Using Quantum ESPRESSO with PBEsol, we search for the biaxial strain in the (001) plane at which the minimum direct gap of Sr2MgWO6 (Fm-3m) equals 2.91 eV within 0.01 eV. Calculations are possible at 0, +1.2, +2.4 and +3.6 %, but not at any setting in between.

At 0 %, the first calculation gives 2.95 eV. At the extreme setting the value is too high. With no setting further out to try, the search has to continue on the opposite side, and +2.4 % is the next candidate. Its result is 2.86 eV.

A linear estimate from the last two runs puts the target at about +1.1 %. The nearest setting we can use is +1.2 %, giving 2.91 eV. This is within the tolerance, so the search stops here.